### Finding the biaxial strain in the (001) plane that gives K2SnBr6 (Fm-3m) a chosen in-plane stress

At which biaxial strain in the (001) plane does the in-plane stress of K2SnBr6 (Fm-3m) reach 0.124 GPa, within 0.030 GPa? This section answers the question with PBEsol calculations in GPAW. Calculations are available at -1.6, -0.8, +0.8 and +1.6 % and at no other settings.

We start at −0.8 %. This gives −0.163 GPa. At this point the value is too low. It is known that more stretching needs more tensile stress, so the search moves to +0.8 %. The result there is 0.138 GPa. This meets the tolerance, and the search finishes.